Search over number of layers for a target band gap of LiHO (P4/nmm)

The aim was to find the number of layers at which the band gap of LiHO (P4/nmm) reached 4.646 eV, within 0.006 eV. Each run was an r2SCAN+D3(BJ) calculation in VASP. Only 1, 2, 3 and 4 layers were available as settings for the runs.

A first run was made at 1 layer, giving 4.703 eV. Starting from an extreme setting gave a value that was too high. With every remaining setting on one side, 2 layers was tried next, and the result was 4.649 eV. This met the target within the tolerance. In all, two runs were made.